We have been determining, by calculation with PBE in CP2K, which biaxial strain in the (0001) plane gives Li2TaNbO6 (R-3) an effective hole mass of 1.82 mₑ to within 0.01 mₑ. The set of settings we were able to run comprises -1, 0, +1 and +2 % and nothing else.

We began at +1 % and obtained 1.88 mₑ. That was higher than wanted, but one run could not show which way to go, so we probed at +2 % as well and found 1.94 mₑ. From a linear estimate based on the last two runs we expected the target at about 0.0 %, so we ran at 0 %, the closest setting available, and obtained 1.84 mₑ. The direction was right but the step was too small, so the following run went further, to -1 %, where we found 1.82 mₑ. The result matches the target of 1.82 mₑ within the tolerance, and with four runs made the search was finished.